**Tuning the minimum direct gap of SnPbSeS (Amm2) by pressure**

For SnPbSeS (Amm2), the pressure that gives a minimum direct gap of 1.318 eV, within 0.020 eV, is sought with GLLB-SC calculations in GPAW 26.7.0. Structural relaxation used a different method, r2SCAN. The search is limited to runs at 0, 2, 4 and 6 GPa.

The first run, at 0 GPa, gives 1.537 eV.

The first run used the extreme setting and gave a value that is too high, so only settings on one side remain. The next is 4 GPa, which gives 1.162 eV.

A straight line through the last two runs reaches the target at about 2.3 GPa. The nearest available setting, 2 GPa, gives 1.314 eV.

That is close enough to 1.318 eV, within tolerance, so no further run is made.